### Finding the biaxial strain in the (001) plane that gives Ba2LaNbO6 (C2/m) a chosen density

Which biaxial strain in the (001) plane yields a density of 6.32 g/cm³ (within 0.01 g/cm³) for Ba2LaNbO6 (C2/m)? We answer with PBEsol calculations in GPAW. Runs are possible at -3, -2, -1 and 0 %, and at no other setting.

At 0 %, the first calculation yields 6.30 g/cm³. We know that stretching a crystal usually lowers its density. With the current value too low, this points to -2 %, which yields 6.42 g/cm³. Between -2 % and 0 % the value crosses the target, so we pick -1 %. The result is 6.36 g/cm³. No available setting meets the tolerance. The neighbours -1 % and 0 % bracket the target 6.32 g/cm³, and 0 % comes closest with 6.30 g/cm³. Linear interpolation between them puts the target at about -0.3 %.